For LaClO (P4/nmm), the pressure is varied until the lattice thermal conductivity at 300 K is within 0.20 W/(m K) of 8.59 W/(m K). All runs use PBEsol in VASP. No runs are provided outside the set 0, 1.5, 3 and 4.5 GPa.

The first run, at 0 GPa, gives 5.28 W/(m K).

1.5 GPa is run second. The first run used an extreme setting and gave too low a value, which leaves only settings on one side. The value for 1.5 GPa is 6.35 W/(m K).

A linear estimate based on the last two runs gives 4.6 GPa. The closest available setting is 4.5 GPa. It yields 8.55 W/(m K).

This is within the tolerance, and the search ends.